To find a crystal among 11 films that contain oxygen with an ionisation energy of 3.90 eV (within 0.20 eV), candidates were calculated one after another at the PBEsol level using SIESTA 5.4.2. The geometries were taken from earlier relaxations performed with r2SCAN. The following table collects the band gaps of the candidates, which are known from earlier calculations.

| candidate | crystal structure | film | band gap (eV) |
|---|---|---|---|
| Sr2PdO3(001) | Immm | 12.7 Å | 0.2 |
| Mg4ZnO5(100) | C2/m | 17.2 Å | 0.3 |
| SiO2(010) | Cc | 4.4 Å | 5.7 |
| Y2HfO5(001) | Cmcm | 5.4 Å | 2.9 |
| Ba2FeBiO6(110) | Fm-3m | 5.8 Å | 0.7 |
| BaRu2O6(11-20) | P-31m | 5.3 Å | 0.4 |
| HfTiO4(001) | C2/m | 19.4 Å | 3.1 |
| Ta2O5(001) | C2/c | 5.4 Å | 2.7 |
| Lu4S5O(100) | C2 | 19.6 Å | 2.3 |
| BaO2(110) | I4/mmm | 16.0 Å | 2.1 |
| HfNbNO3(100) | P2_1 | 9.9 Å | 2.5 |

The choice among the candidates is guided by earlier results for films that contain oxygen, in which a larger band gap mostly came with a higher ionisation energy.

A first calculation for BaRu2O6(11-20) gives 4.87 eV. Being too high, this led us to a candidate with a smaller band gap, namely Sr2PdO3(001) (0.2 eV), for which the calculation gives 2.45 eV. The value lies below the target, and the next candidate, Mg4ZnO5(100), has a larger band gap of 0.3 eV. It yields 4.04 eV. This crystal is therefore the one that was looked for, and the search ends after three runs.